Finding the strain along [010] under uniaxial stress at which Na4PtRuSb4 (C2/m) reaches a target volume per atom

For Na4PtRuSb4 (C2/m), we look for the strain along [010] under uniaxial stress that brings the volume per atom to 25.491 Å³, within 0.010 Å³. The runs are done with r2SCAN in GPAW 26.7.0. Runs can only be done at 0, +0.75, +1.5 and +2.25 %. Nothing in between is available.

The search begins at +0.75 %, with a result of 25.400 Å³. We know that stretching a crystal usually gives it more volume. With the value so far too low, the next setting to try is +2.25 %. It gives 25.576 Å³. Joining the last two results by a straight line gives about +1.53 % for the target. At +1.5 %, the nearest setting, the result is 25.488 Å³. The target of 25.491 Å³ is met within the tolerance, and the search finishes after three runs.